Searching crystals of space group P3m1 for a wanted Young's modulus

This entry searches 10 crystals of space group P3m1 for one with a Young's modulus of 120.6 GPa, allowing 10.0 GPa. I calculate candidates in turn with SevenNet-l3i5, using SevenNet. The mean nearest-neighbour distance of each candidate is known from earlier calculations and is listed below.

```
candidate    mean nearest-neighbour distance (Å)
SiGe3Sn2                                   2.554
Zr3HfV2Re6                                 2.735
CoIrRu                                     2.633
Si2Sn3Pb3                                  2.771
HfNbCrN3                                   2.131
Cr2WMoN4                                   2.086
Zr2HfCN2                                   2.282
VMoN2                                      2.106
Ti3Nb3Si2C4                                2.251
MnCd2SeS2                                  2.545
```

For crystals of space group P3m1, those whose mean nearest-neighbour distance is larger have mostly had a Young's modulus that is lower, according to earlier results. That guides which candidate comes next. The calculation for Si2Sn3Pb3, the first candidate, gives 24.6 GPa. Too low, so I pick MnCd2SeS2, whose mean nearest-neighbour distance is smaller at 2.545 Å. Its result is 35.6 GPa. The value falls short, so I move to Zr2HfCN2, where the mean nearest-neighbour distance is smaller (2.282 Å). It gives 327.8 GPa. Summary after three runs: the search found no crystal. With 120.6 GPa as the target, the search rule and the results in hand place the wanted mean nearest-neighbour distance between 2.282 Å and 2.545 Å, and no remaining candidate has a value there. The closest result was 35.6 GPa, for MnCd2SeS2.